Objective: the biaxial strain in the (001) plane at which BaTiO3 (Amm2) has a minimum direct gap of 4.29 eV, to within 0.01 eV. Method: G0W0@PBE as implemented in VASP. Geometries were taken from a preceding PBE relaxation. Calculations are available only at the following settings: -3, -2, -1 and 0 %.

Starting at 0 %, the calculation returns 4.39 eV. An extreme setting was tried first. Its result was too high, which leaves only the settings on one side of it. Of these, -2 % is run next and gives 4.33 eV.

The linear estimate is -3.3 %. The nearest setting, -3 %, is calculated next and gives 4.29 eV. The target of 4.29 eV is thus reached within tolerance after three runs.